Which of the single layers that contain iodine meets a target band gap

The task is to find which of 15 single layers that contain iodine has a band gap of 2.6 eV, to within 0.1 eV. Calculations with PBE in VASP give the band gap of one candidate at a time. Previous calculations fix the mean nearest-neighbour distance of every candidate. The table below gathers these results.

| candidate | mean nearest-neighbour distance (Å) |
|---|---|
| WIN | 2.329 |
| Sr2CuI2O2 | 2.589 |
| ZnAl2P2I2 | 2.422 |
| SnI2 | 3.223 |
| VIBrO | 2.155 |
| CdHgI4 | 3.042 |
| NiI2 | 2.741 |
| InI3 | 2.964 |
| LuBiI6 | 3.016 |
| SbAsI3Cl3 | 2.520 |
| Y4C4IBr3 | 2.202 |
| La2C2IBr | 2.334 |
| Sb2As2P3I3 | 2.634 |
| BiI3 | 3.120 |
| CaI2 | 3.163 |

For single layers that contain iodine, earlier results link a larger mean nearest-neighbour distance to a larger band gap in most cases, and the search relies on this link.

For the first candidate, WIN, the calculation gives 0.0 eV. Too low, so we pick a crystal with a larger mean nearest-neighbour distance. The choice is CdHgI4, at 3.042 Å, which gives 1.4 eV. Since the value is too low, the search moves to CaI2, whose mean nearest-neighbour distance is larger at 3.163 Å. Its result is 3.9 eV. The last two results, joined by a straight line, reach the target at a mean nearest-neighbour distance of about 3.100 Å. Next comes BiI3, the closest left at 3.120 Å, which gives 2.6 eV. This meets the target of 2.6 eV, so this crystal is the one sought.